### Search for the biaxial strain in the (001) plane that yields a target maximum zone-centre phonon frequency without LO shift in MgZnO2 (P-4m2)

This search addresses the biaxial strain in the (001) plane at which MgZnO2 (P-4m2) attains a maximum zone-centre phonon frequency without LO shift of 546.87 cm⁻¹ (tolerance 0.70 cm⁻¹), using the unnamed plane-wave code at the r2SCAN level. Calculations were restricted to -1.5, -0.75, 0, +0.75 and +1.5 %.

A value of 541.22 cm⁻¹ results from the initial calculation at 0 %. Since the value is too low and its dependence on the setting is not yet known, a run at -1.5 % is added, giving 554.68 cm⁻¹. A straight line through the last two runs reaches the target at about -0.63 %. The nearest available setting, -0.75 %, gives 547.22 cm⁻¹. The search is concluded at -0.75 %, where 547.22 cm⁻¹ meets the target. Three runs were performed in total.